The problem is to find which of 13 crystals that contain calcium has a formation energy of -2.0266 eV/atom, within 0.1000 eV/atom. The formation energy is calculated with MACE-MPA-0 in MACE 0.3.16, for one candidate at a time. For each candidate, the volume per atom has already been calculated. The table gives these values.

| candidate | structure | volume per atom (Å³) |
|---|---|---|
| Ca2TiPbO6 | I4/m | 13.021 |
| BaCaTiO4 | I4mm | 14.353 |
| Ca2HfSnO6 | P4/mmm | 13.616 |
| Ca3Sn2O7 | Cmcm | 13.592 |
| Ca4BiAsO | I4mm | 25.545 |
| BaCaPdO3 | C2/c | 16.095 |
| Ba2SrCaTi4O12 | I4/mmm | 12.552 |
| CaLi4ZnSn2 | R-3m | 19.951 |
| Ca3Au8 | Im-3m | 23.318 |
| Ca3MgSe4 | Imm2 | 30.569 |
| CaPd | CsCl type | 21.922 |
| CaGeH2O4 | I-42d | 10.651 |
| CaZn3O4 | Cm | 13.707 |

Since earlier results for crystals that contain calcium show that a larger volume per atom mostly accompanies a higher formation energy, we let the volume per atom guide the choice.

For Ca3Au8, the first candidate, the formation energy is found to be -0.4916 eV/atom.

As the result is too high, we proceed to Ca3Sn2O7, whose volume per atom of 13.592 Å³ is smaller. The calculation gives -2.4868 eV/atom.

Joining the last two results by a straight line, we expect the target at a volume per atom of roughly 15.835 Å³. Among the candidates left, BaCaPdO3 (16.095 Å³) is nearest, and its result is -2.0667 eV/atom.

This crystal is therefore the one sought, and the search ends here.